Calculations with PET-OMAD-S, performed in UPET 0.3.1, are used to determine the share of Cd replaced by Mg at which Cd6Te3Se2S (Cm) attains a lattice parameter c of 10.31 Å, within 0.01 Å. No settings other than 0, 16.7, 66.7, 83.3 and 100 % are accessible to calculation.

A first calculation at 0 % gives a value of 10.52 Å.

At the limit of the range the value obtained was higher than required. The search therefore moves inward to 16.7 %, for which the calculation gives 10.47 Å.

A linear estimate from the last two runs places the target near 70 %. The closest available setting is 66.7 %, which gives 10.38 Å.

The direction was correct, though the step was too small. At 83.3 %, further along, the result is 10.35 Å.

Since the last step moved toward the target without reaching it, the setting is taken further, to 100 %, giving 10.31 Å.

This result lies within the tolerance, and the search ended.

The runs described above are listed in the following table in the order in which they were carried out.

| share replaced (%) | c (Å) |
|---|---|
| 0 | 10.52 |
| 16.7 | 10.47 |
| 66.7 | 10.38 |
| 83.3 | 10.35 |
| 100 | 10.31 |